Goal: among 12 crystals that contain yttrium, find one whose elastic constant C33 is 374 GPa, allowing 10 GPa either way. We run PET-OMat-S+D3(BJ) in UPET 0.3.1 for one candidate at a time.

We start from the formation energy of the candidates, which earlier calculations have already provided.

| candidate | formation energy (eV/atom) |
|---|---|
| YGaN2 (P-4m2) | -0.9467 |
| YBiSe2S (R3m) | -1.2219 |
| YInN2 (P-4m2) | -0.8060 |
| YInN2 (I4_1/amd) | -0.9080 |
| YScAlN3 (P3m1) | -1.6739 |
| Y2ScInN4 (R3m) | -1.4434 |
| Y2Sc3In2N7 (R3m) | -1.3948 |
| Y2In3N5 (R-3m) | -0.7158 |
| Y2InN3 (P-3m1) | -1.2654 |
| YGa2InN4 (I-4) | -0.6622 |
| YSc2AlN4 (P4/mmm) | -1.7499 |
| YScN2 (I4_1/amd) | -1.9716 |

The choice is guided by a trend seen in earlier results for crystals that contain yttrium: the ones with a higher formation energy mostly have a lower elastic constant C33.

Our first calculation is for YBiSe2S. The result is 33 GPa. That is too low, so we pick a crystal with a lower formation energy next: YScN2, whose formation energy is -1.9716 eV/atom. It gives 371 GPa. The result falls inside the tolerance, so this crystal is the one we were after.